### TaNbN2 (P-6): adjusting biaxial strain in the (0001) plane to reach a given strain normal to the plane

Target: a strain normal to the plane of 1.68 % for TaNbN2 (P-6), to within 0.10 %, by varying the biaxial strain in the (0001) plane. Calculations were done with PBEsol in GPAW 26.7.0. Calculations can only be run at the following settings: -3, -1.5, +1.5 and +3 %.

At −1.5 % the result is 0.81 %.

Because a crystal that is stretched in a plane usually gets thinner across it, a result that is too low calls for a move towards −3 %. That run gives 1.69 %.

That meets the tolerance, and the search finishes after two runs.